# Finding the pressure that gives SiO2 (Cc) a chosen minimum direct gap

At which pressure does the minimum direct gap of SiO2 (Cc) reach 5.853 eV, within 0.020 eV? Calculations with PBEsol in VASP answer this. We are restricted to the settings 0, 2, 4 and 6 GPa, since these are the only ones for which calculations can be run.

We begin at 0 GPa and obtain 5.602 eV.

Because the opening run used a setting at the end of the range and fell short, every remaining candidate lies on a single side of it. We take 4 GPa next and obtain 5.842 eV.

This is close enough to the target, and no further run is needed.